Target: a mean nearest-neighbour distance of 2.3857 Å for Zn2SeS (R3m), within 0.0010 Å. Setting: strain along [0001] under uniaxial stress. Method: SevenNet-0 in SevenNet. Runs can be done only at -1.2, 0, +1.2 and +2.4 %, and at no other settings.

First up is 0 %, giving 2.3927 Å.

The current value is too high. It is known that stretching a crystal usually moves its atoms apart, so -1.2 % is the sensible next setting. It gives 2.3863 Å. Close enough to 2.3857 Å, so no further runs are needed.